Among 13 crystals of three elements, we look for a minimum direct gap of 3.05 eV, to within 0.10 eV, running HSE06 in VASP for one candidate after another.

The table below lists the mean atomic mass of each candidate, which is already known.

\begin{tabular}{lrr}
\hline
candidate & structure & mean atomic mass (u) \\
\hline
MgZnSe2 & I-42d & 62 \\
Na3TeF & Pm-3m & 43 \\
Mg2V2O7 & C2/m & 24 \\
Na3SbSe4 & I-43m & 63 \\
CaNiO2 & Cmcm & 33 \\
SiGe6O8 & F-43m & 39 \\
CaGe2O5 & C2/c & 33 \\
MgZnTe2 & I-42d & 86 \\
NbAlO4 & P2\_12\_12 & 31 \\
Ba4P2O & Cmce & 90 \\
LiNbO3 & P4mm & 30 \\
VCuO3 & R-3 & 32 \\
CaTiO3 & I4/mcm & 27 \\
\hline
\end{tabular}

Earlier results for crystals of three elements show that those with a higher mean atomic mass mostly have a smaller minimum direct gap. This guides the choice.

1. First up: Na3SbSe4, with a minimum direct gap of 2.09 eV.
2. Too low. Turning to a lower mean atomic mass, the next candidate is Na3TeF (43 u), which gives 3.40 eV.
3. Too high. Turning to a higher mean atomic mass, the next candidate is MgZnSe2 (62 u), which gives 2.99 eV.

With a result matching 3.05 eV, this crystal is the one looked for. It took three runs.